Calculations with PBEsol in VASP 6.6.1 were used to find the biaxial strain in the (001) plane giving Li4GeO4 (P-1) a mean nearest-neighbour distance of 1.853 Å, within 0.001 Å. The set of settings was fixed in advance at -2, -1, 0, +1 and +2 %, so runs could be made at these values only.

The first run, at 0 %, gave 1.849 Å. The result up to this point was too low, and stretching a crystal usually moves its atoms apart. The search therefore went on with +1 %, which gave 1.853 Å. This was close enough to 1.853 Å, and the search was closed after two runs.